# Finding the biaxial strain in the (001) plane that gives HfCl4 (P2/c) its desired in-plane stress

Calculations with PBE+D3(BJ), performed in VASP, are used to locate the biaxial strain in the (001) plane at which HfCl4 (P2/c) has an in-plane stress of -0.16 GPa, within 0.03 GPa. Calculations are available only at the following settings: -1.5, -0.75, +0.75 and +1.5 %.

An initial run is made at -1.5 %, and it gives -0.36 GPa. It is well established that more stretching needs more tensile stress. As the current result was too low, the setting +0.75 % was the sensible next choice, and it returned 0.14 GPa. A straight line through the previous two results meets the target at approximately -0.60 %. Running at the nearest available setting, -0.75 %, gives -0.17 GPa. This meets the target within the tolerance, and three runs were needed in all.

The following table summarises each of these runs in turn, from the first to the last.

| strain (%) | in-plane stress (GPa) |
|---|---|
| -1.5 | -0.36 |
| 0.75 | 0.14 |
| -0.75 | -0.17 |